The aim is to find the pressure at which the mean nearest-neighbour distance of Rb2HgF4 (I4/mmm) reaches 2.386 Å, within 0.002 Å. This is determined with r2SCAN calculations in GPAW. Runs are available at 0, 0.5, 1, 1.5 and 2 GPa and at no intermediate or further settings.

Starting at 0 GPa, the calculated value is 2.395 Å. Because pressure usually brings the atoms closer together, a value that is too high indicates which side to search. The next setting was 0.5 GPa, and the result was 2.387 Å. The result is within the tolerance, which ends the search. In total, two runs were needed.